Screening films with (001) faces for a chosen ionisation energy

Which of 14 films with (001) faces has an ionisation energy of 7.15 eV, within 0.10 eV? We answer this one candidate at a time. Each calculation uses r2SCAN in VASP 6.6.1.

Each candidate's band gap was calculated before. The values are listed here.

```
candidate    crystal structure              film  band gap (eV)
Sb2O3(001)                Pccn             5.4 Å            0.8
NaReO4(001)             I4_1/a             5.8 Å            4.1
CaBr2(001)              rutile             8.8 Å            5.0
YCrO3(001)                Pnma             5.2 Å            1.4
VO2(001)              P4_2/mnm             4.2 Å            0.3
SiSn(001)                 Pmma  12.2 Å, H-capped            0.5
AlAs(001)                 Pa-3            10.4 Å            1.6
InAs(001)                 Pa-3            11.1 Å            0.6
PbSe(001)            rock salt             6.2 Å            1.7
HfSnO4(001)             P2_1/c             5.3 Å            3.1
NaSbO2(001)               C2/c            10.9 Å            2.0
PbS(001)             rock salt            18.0 Å            1.4
SiGeO4(001)            P-42_1m            16.7 Å            1.6
InCl(001)                 Cmcm            11.2 Å            2.0
```

For films with (001) faces, band gaps and ionisation energies mostly rise together in earlier results. So a larger band gap points to a higher ionisation energy. The choice follows this rule. SiGeO4(001) is calculated first. Its ionisation energy is 6.63 eV. The value falls short of the target. We pick a larger band gap. InCl(001) has 2.0 eV and yields 5.21 eV. This result of InCl(001) runs against the guide. So the band gap is not the only thing that counts. We go on with the search. Since the result is too low, NaReO4(001) is chosen next for its larger band gap of 4.1 eV. It yields 8.38 eV. The linear estimate from the last two results is a band gap of about 3.3 eV. The closest remaining candidate is HfSnO4(001), with 3.1 eV. Its result is 7.14 eV. This crystal meets the target of 7.15 eV. The search stops here.